The target is a band gap of 1.665 eV with a tolerance of 0.200 eV, among 11 crystals of four elements. Calculations use LAK in VASP, one candidate at a time. Structure relaxation had been done beforehand with PBE. The mean atomic mass of each candidate is known in advance and given below.

```
candidate           mean atomic mass (u)
Zn3AlPt3Pb (Amm2)                 126.95
LaYAl2O6 (R32)                     37.78
TaIr2RuO8 (Cmm2)                   66.20
Sr2SnPbO6 (C2/m)                   59.71
La3Ti2N3O4 (I-4m2)                 51.54
Sr2Zr2Te3O3 (Pmmm)                 78.85
Sr2HfPbO6 (P4/m)                   65.69
LaScAl2O6 (R32)                    33.38
Rb2Ge2I3Cl3 (Pmmm)                 80.32
AlGaIn2P4 (Fmm2)                   56.28
VMn2BiO7 (Cm)                      43.80
```

Among crystals of four elements, a higher mean atomic mass has mostly gone with a smaller band gap in earlier results, and the search uses this.

We begin with LaScAl2O6. Its band gap comes out as 4.371 eV. The result lies above the target. A crystal with a higher mean atomic mass comes next, Sr2Zr2Te3O3 (78.85 u), and gives 0.335 eV. The last two results, joined by a straight line, point to a mean atomic mass of roughly 63.87 u. Among those left, Sr2HfPbO6 is closest at 65.69 u, and its result is 1.735 eV. This is the crystal the search was looking for. It took three runs.